### Selecting among crystals that contain tantalum by density

Calculations with r2SCAN in VASP 6.6.1 determine the density of 15 crystals that contain tantalum, one at a time, until one comes to 12.4 g/cm³, within 0.3 g/cm³.

Below, each candidate is listed with its known mean atomic mass.

| candidate | structure | mean atomic mass (u) |
|---|---|---|
| Ta4RuOs3 | C2 | 174.44 |
| TaMoC2 | C2/m | 75.23 |
| Ta4NbC5 | R-3m | 87.68 |
| Ta2Si3C5 | R3m | 50.62 |
| Hf6TaNbC8 | C2/m | 90.06 |
| Ta3N5 | Cmcm | 76.61 |
| TaMo2 | I4/mmm | 124.28 |
| YHf2TaO8 | I-4 | 62.90 |
| Ta2WMoCN | Pm | 111.28 |
| Cs2TaNbO6 | Fm-3m | 63.57 |
| Ba2TaSnO6 | Fm-3m | 67.03 |
| TaCrAlC | P-3m1 | 67.98 |
| TaMo2N3 | R32 | 69.15 |
| Ta3NbRh12 | Im-3m | 116.92 |
| Sr3Ta2O8 | R-3m | 57.90 |

For crystals that contain tantalum, earlier results link the mean atomic mass to the density: where the mean atomic mass is higher, the density is mostly higher. The choice of candidates follows this. The first candidate is Ta2WMoCN, with a density of 14.2 g/cm³. With the value too high, the next candidate is Hf6TaNbC8, with a lower mean atomic mass (90.06 u). It yields 12.4 g/cm³. The search ends with this crystal, which meets the target of 12.4 g/cm³ after two runs.